**A survey of crystals of 5 elements for a prescribed effective hole mass**

The aim here is to identify, among 12 crystals of 5 elements, a crystal whose effective hole mass equals 0.30 mₑ within 0.07 mₑ. Candidates are calculated one after another with r2SCAN in VASP. Previous calculations supply the following values of the band gap for the candidates.

| candidate | structure | band gap (eV) |
|---|---|---|
| K2Na2H4Se3S | Cm | 3.1 |
| HfSiGe2Sn4O16 | Fmmm | 2.1 |
| Al3InCu2Au2Te8 | C2 | 0.9 |
| Cs2AgAuBr5Cl | Fmm2 | 0.6 |
| Mg3CdSi2Ge2N8 | P1 | 2.9 |
| LaYCu2Te2O2 | P4mm | 1.5 |
| Y2ScAlInN5 | Imm2 | 1.3 |
| Zn2CdSnTe2Se2 | Cmm2 | 0.6 |
| Ba2SrHf4SnO12 | I4/mmm | 3.9 |
| NaLiTaNbSe6 | Amm2 | 1.0 |
| La3Y3TaNbO14 | P1 | 3.6 |
| Cs2GeSnBr2Cl4 | I4/mmm | 0.7 |

For crystals of 5 elements, earlier results suggest that a larger band gap usually accompanies a larger effective hole mass, and the candidates are chosen with this in mind.

The first candidate is HfSiGe2Sn4O16, for which the effective hole mass comes out as 1.88 mₑ. Since the value exceeds the target, the next candidate should have a smaller band gap. The choice falls on Cs2AgAuBr5Cl (0.6 eV), which gives 0.33 mₑ. Accordingly, this is the crystal that was looked for, and no further candidates need be examined.